For KMgP (P4/nmm), we want the biaxial strain in the (110) plane at which its density equals 2.236 g/cm³ within 0.008 g/cm³. Runs with PET-OMat-S+D3(BJ) in UPET 0.3.1 settle this. The settings available for the runs were -4.5, -3, -1.5 and 0 %, and no others.

At 0 %, the first calculation gives 2.179 g/cm³.
The value so far is too low. Since stretching a crystal usually lowers its density, the next setting should lie on the side that corrects this, so we try -1.5 %, which gives 2.233 g/cm³.
With this result inside the tolerance, we can stop the search.